Among 14 crystals of space group C2/m, we seek one whose formation energy is −0.646 eV/atom, to within 0.100 eV/atom. Each candidate is calculated in turn with r2SCAN, using the unnamed code. Each candidate's mean atomic mass is known already, and the table below lists it.

| candidate | mean atomic mass (u) |
|---|---|
| RbK5F6 | 33 |
| Sc4Ga3N7 | 35 |
| Al6Pt5Ru | 103 |
| ReW7 | 184 |
| Y2Sc3GaN6 | 39 |
| PdPt3Si8 | 76 |
| TaW2Si6 | 80 |
| Mg5Sn2O7 | 34 |
| ZrIn2F6 | 48 |
| NbO2 | 42 |
| Ba2Ag2O3 | 77 |
| Co3Ir2Si10 | 56 |
| Mg5Zn2O7 | 26 |
| CdPb5S6 | 112 |

For crystals of space group C2/m, earlier results indicate that the formation energy is mostly higher where the mean atomic mass is higher. The choice of candidate is guided accordingly.

We begin with ReW7, for which the calculation gives 0.014 eV/atom.

This is too high, so a crystal with a lower mean atomic mass is taken next: CdPb5S6, with a mean atomic mass of 112 u. It gives −0.688 eV/atom.

The result matches the target of −0.646 eV/atom within the tolerance, so this is the crystal we were looking for.